We search for the biaxial strain in the (010) plane that brings the band gap of TaNbO5 (Pmc2_1) to 3.291 eV. The tolerance is 0.010 eV. All runs use r2SCAN in VASP 6.6.1. The settings available for runs are -1.5, 0, +1.5 and +3 %, and no others.

At 0 %, the first run yields 3.178 eV. This lies below the target. A second run at +3 % should show which way to go. It yields 3.016 eV. Drawing a straight line through the last two results gives about -2.1 %. The nearest setting we can use is -1.5 %. There the value is 3.286 eV. This falls within the tolerance of the target value, 3.291 eV. The search ends after three runs.